The target is an electron affinity of 3.626 eV for HgTe (zinc blende), with a tolerance of 0.040 eV. The thickness of a film with (110) faces is varied between runs, each calculated with PBE in VASP 6.6.1. The crystal structures had previously been relaxed with PBEsol. At settings other than 4.6, 6.9, 9.2 and 11.5 Å, no runs could be done.

The first run, at 6.9 Å, gives 4.074 eV.

This value is too high. Since a single run does not indicate in which direction to proceed, a second run is made at 4.6 Å. It gives 3.646 eV. With this value the tolerance is met, and the search is complete.